## Progress report: biaxial strain in the (001) plane and the Fermi velocity of ZrHfN2 (P4/mmm)

The aim of this search is the biaxial strain in the (001) plane that brings the Fermi velocity of ZrHfN2 (P4/mmm) to 10.171 ×10⁵ m/s within 0.020 ×10⁵ m/s. All runs use PBEsol in Quantum ESPRESSO. I have set up calculations at -3, -2, -1 and 0 % only. Settings between these values are not possible.

I started at 0 %, which gives 10.126 ×10⁵ m/s.

First run: extreme setting, value too low. Remaining settings lie on one side. Run at -1 % gives 10.213 ×10⁵ m/s.

I found no setting that works. The target of 10.171 ×10⁵ m/s falls between the results for -1 % and 0 %, and there is no available setting between these two. Both results miss the tolerance. The closest is -1 %, at 10.213 ×10⁵ m/s. Interpolating linearly, I estimate that the target would be reached at about -0.5 %.